Which of 10 point defects in crystals that contain molybdenum has a substitution energy of 2.196 eV, within 0.100 eV? The substitution energy is calculated with PBE+D3(BJ) in GPAW, one candidate at a time.

Each candidate's distance to the site's neighbours is already known from past calculations. The table gathers them in one place.

```
candidate  crystal structure                                                                defect  mean distance to neighbours (Å)
MoSeS                 P6_3mc   P-doped, +1.5% biaxial strain in the (0001) plane, cell of 24 atoms                            2.413
Mo2Se3S               Pmn2_1                                            Cl-doped, cell of 24 atoms                            2.498
VMoS4                  P-6m2                                            Nb-doped, cell of 24 atoms                            2.424
MoS2                P6_3/mmc  Bi-doped, +3.6% biaxial strain in the (0001) plane, cell of 24 atoms                            2.857
WMoS4                  P-6m2                                            Bi-doped, cell of 24 atoms                            2.620
WMo3Se8                P-6m2                                            Sc-doped, cell of 36 atoms                            2.618
TaWMo2Se8               P3m1                                            Bi-doped, cell of 36 atoms                            3.022
MoSnSe2S2               P3m1                                            Sb-doped, cell of 24 atoms                            2.761
WMoTeSe3                P3m1                                            Bi-doped, cell of 36 atoms                            2.876
WMoSe2S2                P3m1                                            Nb-doped, cell of 24 atoms                            2.498
```

The choice of candidates draws on a trend seen in point defects in crystals that contain molybdenum. There, a larger distance to the site's neighbours mostly goes with a higher substitution energy. We start with Nb-doped VMoS4. The calculation gives -0.399 eV. That is too low, so the next candidate should have a larger distance to the site's neighbours. The choice is Sb-doped MoSnSe2S2, whose distance to the site's neighbours is 2.761 Å. It gives 0.488 eV. The result falls short. We turn to a crystal with a larger distance to the site's neighbours: Bi-doped WMoTeSe3, at 2.876 Å. Its result is 2.257 eV. This crystal matches 2.196 eV closely enough. The search is over.